# Screening crystals of four elements for a chosen value of the formation energy

Using PBE in the unnamed plane-wave code, we calculate the formation energy of 13 crystals of four elements one at a time until one comes to -2.38 eV/atom, within 0.08 eV/atom. Earlier calculations give the following values of volume per atom for the candidates.

```
candidate   structure  volume per atom (Å³)
RbKDy2S4         C2/m                 27.09
CdHg2Te2Se       P3m1                 34.43
Ba3LiRu2O9   P6_3/mmc                 14.04
HfNbGeO6         Imm2                 10.52
TiNb3Ru5W          Pm                 15.55
LuZrAu2Pt2         Cm                 18.95
ZrSiGe2O8        Pmmm                 10.31
TiNbAlC        P6_3mc                 14.28
GaAuGeTe4         I-4                 31.84
K2NaAlAs2        Ibam                 27.95
HfV2MoO8           P2                 12.35
La2MgTlAg4     P4/mmm                 24.28
SnPb2Te2Se      P-3m1                 32.75
```

Earlier results for crystals of four elements show that those with a larger volume per atom mostly have a higher formation energy. This guides the choice of the next candidate. We start with SnPb2Te2Se, whose formation energy comes out as -0.42 eV/atom. Too high. The next candidate, HfV2MoO8, has a smaller volume per atom (12.35 Å³) and gives -2.42 eV/atom. Since the result lies within the tolerance, this is the crystal sought and no further candidates need checking.